**Searching among crystals of space group R3m for a given minimum direct gap**

Which of 9 crystals of space group R3m has a minimum direct gap of 0.578 eV, within 0.030 eV? We calculate the minimum direct gap for one candidate at a time, using PBE+D3(BJ) in SIESTA. Before we begin, it helps to see what is known. Earlier calculations give the following formation energies for the candidates.

```
candidate,formation energy (eV/atom)
Ga2SeS,-0.67
Ga5As4P,-0.33
Bi2TeSeS,-0.42
MgHgTeSe,-0.55
In2SeS,-0.57
GaInSeS,-0.57
Mg2SbCl,-0.72
Al2SeS,-0.81
Al2In3As3P2,-0.28
```

Among crystals of space group R3m, a higher formation energy has mostly gone with a smaller minimum direct gap in earlier results. This helps us decide which candidate to try.

First in line is Al2SeS. The calculated minimum direct gap is 2.498 eV. The value is above the target. We therefore choose Ga5As4P, which has a higher formation energy of −0.33 eV/atom, and obtain 0.624 eV. A linear estimate from the last two results points to a formation energy of about −0.32 eV/atom. Among the remaining crystals, Al2In3As3P2 is closest at −0.28 eV/atom, and it yields 0.558 eV. This is within the tolerance of the target, so this crystal is the one we were looking for.